Here, 8 films that contain cadmium are candidates, and the task is to find one whose band gap is 1.740 eV, within 0.070 eV. Band gap is calculated for each in turn with PBEsol in VASP.

Earlier calculations give the mean nearest-neighbour distance for each candidate, as listed below.

```
candidate          crystal structure    film  mean nearest-neighbour distance (Å)
Mg2Cd2HgS5(11-20)                R3m   8.2 Å                                2.433
ZnCdTe2(11-20)                   R3m   6.6 Å                                2.642
V2Cd2O7(110)                    C2/m  10.9 Å                                1.803
Cd3Se2S(11-20)                 P-3m1   5.9 Å                                2.713
MnAlCdCu(110)                   P4mm   8.0 Å                                2.564
Na2CdFeAs2(001)                P-4m2   7.2 Å                                2.779
In2Cd(001)                      C2/m  22.8 Å                                3.150
CdHg2Te3(010)                   Imm2  20.8 Å                                2.793
```

For films that contain cadmium, earlier results indicate that the band gap is mostly smaller where the mean nearest-neighbour distance is larger, which informs the choice of candidate.

First, CdHg2Te3(010) is calculated, giving 0.318 eV.

Since the result is too low, Mg2Cd2HgS5(11-20) is chosen for its smaller mean nearest-neighbour distance (2.433 Å). It gives 1.786 eV.

Here the result falls within the tolerance, identifying this crystal as the one looked for.